For Na3ScCl6 (P2_1/c), we search for the thickness of a film with (010) faces that brings the ionisation energy to 6.28 eV, accepting any result within 0.02 eV. All runs use RPBE in SIESTA. The structures were not relaxed with the method used for these calculations. They come from an earlier relaxation with PBE. Runs are available at 3.6, 7.2, 10.8 and 14.4 Å and at no other settings.

The first run, at 10.8 Å, gives 6.67 eV. The result is too high, but a single run says nothing about which way to go. A second run at 3.6 Å gives 6.29 eV. That is within the tolerance, and the search stops here, after two runs in total.